# Finding a crystal with a chosen band gap among crystals that contain indium

Out of 8 crystals that contain indium, the goal is one with a band gap of 0.988 eV, within 0.060 eV. Candidates are calculated one after another with PBE+D3 in SIESTA. Here are the formation energies of the candidates, taken from calculations done before:

```
candidate      structure  formation energy (eV/atom)
GaInSe2            P-6m2                     −0.5816
Al2GaIn2Sb5          R3m                     −0.1368
In5SbAs4              Cm                     −0.2212
GaInSb2             Ima2                     −0.1340
Al2InAsP2          I-4m2                     −0.4574
In2IBrO2            P4mm                     −1.1787
AlInP6O18             P1                     −2.1526
In3Sb3Te2SeS6         Cm                     −0.4467
```

A rule of thumb from earlier work on crystals that contain indium: where the formation energy is higher, the band gap is mostly smaller. This guides the choice here.

First up is Al2GaIn2Sb5, with a band gap of 0.000 eV. To bring the value up, the next candidate needs a lower formation energy. That is Al2InAsP2, with −0.4574 eV/atom, which gives 1.578 eV. Drawing a straight line through the last two points, the target sits near a formation energy of −0.3375 eV/atom. The closest remaining crystal is In3Sb3Te2SeS6, at −0.4467 eV/atom, which gives 0.285 eV. Result after three runs: no crystal found. What we computed and the rule behind the search both point to a formation energy between −0.4574 eV/atom and −0.4467 eV/atom for the crystal we are after. Every untried candidate falls outside that range. The closest was Al2InAsP2, at 1.578 eV.